**Candidates for a given transverse speed of sound among crystals of two elements**

The question addressed is which of 10 crystals of two elements has a transverse speed of sound of 3.14 km/s, within 0.10 km/s. The transverse speed of sound is calculated one candidate at a time with r2SCAN in VASP 6.6.1. Values of mean nearest-neighbour distance from earlier calculations are given below for each candidate.

```
candidate,structure,mean nearest-neighbour distance (Å)
VRu,CsCl type,2.59
PdSe,P4_2/mmc,2.45
BeSe,wurtzite,2.24
TiN,zinc blende,1.98
ZrSi,Pnma,2.60
BaS2,C2/c,2.46
VN,wurtzite,1.86
YSb,zinc blende,3.01
GeC,wurtzite,1.98
WS3,ReO3 type,2.33
```

Among crystals of two elements, a larger mean nearest-neighbour distance has mostly been found together with a lower transverse speed of sound in earlier results. The choice of the next candidate is guided by this. A first calculation was made for TiN, giving 4.63 km/s. Since the result was too high, WS3 was chosen next for its larger mean nearest-neighbour distance of 2.33 Å. A value of 3.13 km/s was obtained. The result matches the target, 3.14 km/s, and this crystal is accepted. The search is completed after two runs.